The search covers 13 crystals that contain oxygen, and ends when a candidate with a density of 6.8 g/cm³, within 0.1 g/cm³, is found. Each PBE calculation is done in VASP 6.6.1.

Known values of mean atomic mass for the candidates are as follows.

| candidate | structure | mean atomic mass (u) |
|---|---|---|
| SrEuHfSnO6 | F-43m | 63 |
| ZrSnO4 | P2/c | 46 |
| VGeO4 | Cmmm | 31 |
| MgZnSnO4 | Imma | 39 |
| SrHfCO | R3m | 74 |
| Cs2La2Sb2O | Imm2 | 115 |
| CaZn2O3 | P3m1 | 36 |
| Ca2VFeO6 | P4/mmm | 28 |
| BaSrZr2O6 | Imm2 | 50 |
| ZrHf3O8 | Cm | 63 |
| BaMn2PbO6 | P-6m2 | 55 |
| NaLaTi2O6 | Cmmm | 35 |
| LuScAl2O6 | P4/mmm | 37 |

For crystals that contain oxygen, previous results suggest that the density is mostly higher when the mean atomic mass is higher, and the candidates are chosen with this in mind. First, ZrSnO4 is calculated: 5.2 g/cm³. This is too low, so a crystal with a higher mean atomic mass is tried next: SrHfCO, whose mean atomic mass is 74 u. It gives 8.1 g/cm³. The value is above the target. The next candidate has a lower mean atomic mass: BaSrZr2O6, at 50 u, which gives 5.7 g/cm³. The result falls short of the target, so a crystal with a higher mean atomic mass is needed. SrEuHfSnO6, with 63 u, gives 7.5 g/cm³. A linear estimate from the last two results points to a mean atomic mass of roughly 58 u. The closest remaining candidate is BaMn2PbO6, at 55 u, which gives 6.7 g/cm³. The search is complete after five runs, as this is the crystal sought.